We want to find the biaxial strain in the (100) plane at which the mean nearest-neighbour distance of MnCoNiPd (Pmm2) reaches 2.5323 Å, within 0.0020 Å. We answer this with calculations using MACE-MPA-0 in MACE. Only the following settings are possible for the runs: 0, +0.75, +1.5 and +2.25 %.

We start at +2.25 %. The result is 2.5616 Å. The result was too high, so the setting had to change. From physics, stretching a crystal usually moves its atoms apart. This points to +1.5 %, which gave 2.5466 Å.

A straight line through the last two runs reaches the target at about +0.78 %. The nearest setting we can use is +0.75 %. It gives 2.5316 Å. This result is within the tolerance. The search took three runs in total.